Screening of crystals that contain silver for a prescribed volume per atom

The volume per atom is calculated with PBE in VASP 6.6.1 for one candidate at a time, until one of 10 crystals that contain silver gives 16.63 Å³ within 0.30 Å³. The following table gives the mean atomic mass of each candidate, known in advance.

```
candidate	structure	mean atomic mass (u)
TaAg4W3	Im-3m	145.49
NaAgO	P4/mmm	48.95
CoAg3	Pmm2	95.64
AlGaAg2O4	P-3m1	47.06
AgMo	Pmma	101.91
InAgIN	I2_12_12_1	90.90
LaInAg2	Heusler	117.37
CrAgSi	Pnma	62.65
FeAg	R-3m	81.86
Li3Ag3AsN	P3m1	54.17
```

The choice is guided by a trend seen in earlier results for crystals that contain silver: the mean atomic mass and the volume per atom mostly rise together.

First, Li3Ag3AsN is calculated. Its volume per atom is 15.35 Å³.

Since the value is too low, FeAg is calculated next for its higher mean atomic mass of 81.86 u. The result is 15.09 Å³.

The result for FeAg moved away from the target, against the rule of thumb, so the mean atomic mass is not all that counts. The search is continued. Since the value is too low, CoAg3 is calculated next for its higher mean atomic mass of 95.64 u. The result is 16.22 Å³.

The linear estimate based on the last two results is a mean atomic mass of 100.64 u. AgMo, with 101.91 u, is the closest candidate left, and 16.51 Å³ is obtained.

With four runs made in total, this crystal is identified as the one sought.